Which of the crystals that contain copper has the wanted net spin moment per atom?

The goal is a net spin moment per atom of 1.122 μB, within 0.040 μB. There are 11 crystals that contain copper to choose from, and each is calculated with LAK in VASP only when needed. Structures were not relaxed with the method used here but earlier, with PBEsol.

Earlier calculations give the density of states near the Fermi level of each candidate, listed in the table below.

```
candidate           DOS within 0.2 eV of the Fermi level (states/eV per atom)
Cr2InCuSe6 (R3)                                                         0.374
ZnCuO2 (P-4m2)                                                          0.362
FeCoCuPd (Pmmm)                                                         0.513
ZnCo3NiCu3 (P-6m2)                                                      0.677
CoNiCu2 (R-3m)                                                          0.544
Co2NiCu (P4/mmm)                                                        0.789
FeCu (R-3m)                                                             0.572
In2CoCu (P4/mmm)                                                        0.386
AlCoNiCu (P4mm)                                                         0.639
CoCu3 (R-3m)                                                            0.397
CoCu2Pt (R3m)                                                           0.511
```

For crystals that contain copper, the density of states near the Fermi level and the net spin moment per atom mostly rise together in earlier results, with a higher density of states near the Fermi level going with a larger net spin moment per atom. The choice below follows this. We start with CoCu2Pt. Its net spin moment per atom comes out as 0.543 μB. The result is too low, so the search moves to a higher density of states near the Fermi level. For ZnCo3NiCu3, with 0.677 states/eV per atom, the value is 0.779 μB. Too low. A higher density of states near the Fermi level is needed, so Co2NiCu (0.789 states/eV per atom) is next, giving 1.119 μB. The search among the candidates therefore ends with this crystal, whose result lies within the tolerance.